At which biaxial strain in the (001) plane does the in-plane stress of AlGa2N3 (I-4m2) reach -1.1 GPa, to within 0.3 GPa? Calculations with PBEsol in VASP can answer that. Runs are possible at -1, -0.5, +0.5 and +1 %, and at no other settings.

The first run, at -1 %, gives -2.7 GPa. It is well established that more stretching needs more tensile stress. Given that the current value is too low, +0.5 % is the natural next choice, and it yields 1.3 GPa.

Drawing a straight line through the last two results points to roughly -0.40 %. The closest setting on offer, -0.5 %, yields -1.3 GPa. This lands close enough to the target of -1.1 GPa, and the search stops there.